The task is to find the biaxial strain in the (001) plane at which K2Se (antifluorite) has a minimum direct gap of 2.467 eV. A result within 0.009 eV counts. We use rSCAN in GPAW 26.7.0. The crystal structures were relaxed beforehand, with r2SCAN. Keep in mind that we cannot pick any setting we like. Runs exist for 0, +1.2, +2.4 and +3.6 % and nothing else.

First try: 0 %. This gives 2.591 eV. The first run sat at the edge of the available settings. Its result was too high, so every remaining candidate lies on one side. We try +1.2 % and get 2.530 eV. Fit a straight line to the last two points. The target falls at roughly +2.4 %. So we run at +2.4 %, the nearest setting. We get 2.468 eV. The result lies within the tolerance. The search is over after three runs.

Here is the full list of runs. The order is the order of calculation.

```
strain (%)  minimum direct gap (eV)
0                             2.591
1.2                           2.530
2.4                           2.468
```